Setting the density of Ga3SbAs2 (Imm2) through the share of As replaced by P

You want to know what share of As replaced by P brings the density of Ga3SbAs2 (Imm2) to 5.07 g/cm³, give or take 0.03 g/cm³. I find out with PBEsol+D3 in SIESTA 5.4.2. I can run the calculations at 0, 25, 50, 75 and 100 % and at no other settings.

Starting at 75 %, I get a value of 4.97 g/cm³. That falls short of the target, but one run alone does not show which way to go. At 50 % I get 5.13 g/cm³. Although 5.07 g/cm³ falls between the results for the neighbouring settings 50 % and 75 %, neither of them comes within the tolerance, so the search ends without a match. Of the two, 50 % comes closest with 5.13 g/cm³, and interpolating linearly between them puts the target near 59 %.